A search among crystals of space group P-4m2 for a given effective hole mass

The goal is an effective hole mass of 1.788 mₑ, within 0.070 mₑ, among 14 crystals of space group P-4m2. The candidates are calculated one by one with LDA in FLEUR MaX-R8.1. These calculations start from structures that had already been relaxed with PBE. From previous calculations we already know the minimum direct gap of each candidate. These values are listed here.

```
candidate  minimum direct gap (eV)
YNbO4                          2.0
LuNbO4                         1.9
GaAlP2                         1.6
HfSnO4                         1.7
ZnCdTe2                        0.5
Zn2TeS                         0.7
MgZnTe2                        1.3
GaAlAs2                        0.6
ScAlN2                         2.8
LuTaO4                         2.6
GeSiC2                         1.8
Be2TeS                         1.5
YTaO4                          2.7
Si7Ge                          0.6
```

Earlier results for crystals of space group P-4m2 show that those with a larger minimum direct gap mostly have a larger effective hole mass, and this guides which candidate to try next.

A first calculation for ZnCdTe2 gives an effective hole mass of 0.112 mₑ. Below target. A candidate with a larger minimum direct gap is taken: LuTaO4, minimum direct gap = 2.6 eV, giving 1.459 mₑ. Below target. The next choice is ScAlN2, with a larger minimum direct gap of 2.8 eV. Its result is 1.778 mₑ. This crystal meets the tolerance, and the search closes after three runs.